We ask what biaxial strain in the (001) plane brings the minimum optical phonon frequency of SnO2 (rutile) to 133.9 cm⁻¹, allowing a deviation of 2.0 cm⁻¹. The answer is sought through calculations with rigid-ion Morse in LAMMPS. At our disposal are runs at the settings -3, -2, -1 and 0 % and at no others, and it is within this set that the answer has to be found.

The first run, at 0 %, gives 171.4 cm⁻¹.

The search began at an end of the available settings, where the result proved too high. With every remaining option on the opposite side, the natural next step was -2 %, and it produced 148.8 cm⁻¹.

A straight line through the last two runs reaches the target at about -3.3 %. The nearest available setting is -3 %, which gives 134.8 cm⁻¹.

The run at -3 % gives 134.8 cm⁻¹, which lies within the tolerance, so -3 % is the answer.